**Finding the strain along [001] under uniaxial stress at which RbNbO3 (Amm2) attains a chosen volume per atom**

This section concerns the strain along [001] under uniaxial stress needed for the volume per atom of RbNbO3 (Amm2) to reach 13.432 Å³, within a tolerance of 0.020 Å³. I ran PBEsol calculations in GPAW at successive settings. Calculations can be carried out only at the following settings: -2.4, -1.2, 0, +1.2 and +2.4 %.

I began at +2.4 % and obtained 13.761 Å³. The value obtained so far was too high. Since stretching a crystal usually gives it more volume, I chose 0 % as the next setting, which gave 13.476 Å³. The value moved toward the target without reaching it. I therefore continued to −1.2 % and obtained 13.352 Å³. Neither −1.2 % nor 0 % brought the result within the tolerance, although these adjacent settings bracket the target of 13.432 Å³. The best of the two is 0 %, at 13.476 Å³. By linear interpolation, the target would be met at approximately −0.4 %.

All runs described above are collected below in the order in which they were made.

| strain (%) | volume per atom (Å³) |
|---|---|
| 2.4 | 13.761 |
| 0 | 13.476 |
| −1.2 | 13.352 |